Control of the volume per atom of Al4C3 (R-3m) by biaxial strain in the (0001) plane

This search seeks the biaxial strain in the (0001) plane at which the volume per atom of Al4C3 (R-3m) equals 11.360 Å³ within 0.050 Å³, computed with WC in SIESTA 5.4.2. Calculations are available only at -1.5, 0, +1.5 and +3 %.

We begin at 0 % and obtain 11.636 Å³. With the value too high, the next step follows from physics: stretching a crystal usually gives it more volume. Hence −1.5 %, giving 11.341 Å³. This satisfies the tolerance, and the search is complete after two runs. Interpolation between the runs places exactly 11.360 Å³ at about −1.40 %.